**Search over share of Al replaced by In for a chosen volume per atom of Al4Sb3As (P-43m)**

The task is to find the share of Al replaced by In at which the volume per atom of Al4Sb3As (P-43m) reaches 28.667 Å³, within 0.300 Å³. Calculations with PBEsol in GPAW 26.7.0 answer this. Calculations are available only at 0, 25, 50, 75 and 100 %.

The starting point is 100 %. There the value is 32.677 Å³. The first run used an extreme setting. Its value was too high. Only settings on one side remain. The next run uses 75 %. It gives 31.233 Å³.

By a straight line through the last two results, the target lies at about 31 %. Of the available settings, 25 % is nearest. It yields 28.642 Å³. The result matches the target of 28.667 Å³ within the tolerance. No further run is needed.